## Finding the biaxial strain in the (110) plane at which BAs (zinc blende) reaches a given volume per atom

At what biaxial strain in the (110) plane does the volume per atom of BAs (zinc blende) reach 13.47 Å³, to within 0.04 Å³? We answer this with calculations using r2SCAN in VASP 6.6.1. The setting cannot be varied freely here, because results can be obtained at -1, 0, +1 and +2 % and at no other values.

Starting at 0 %, we find 13.71 Å³.

So far the value is too high. Since stretching a crystal usually gives it more volume, the next setting should lie on the side that corrects this, and we therefore try −1 %, which gives 13.47 Å³. This is within the tolerance of the target, so the search ends here.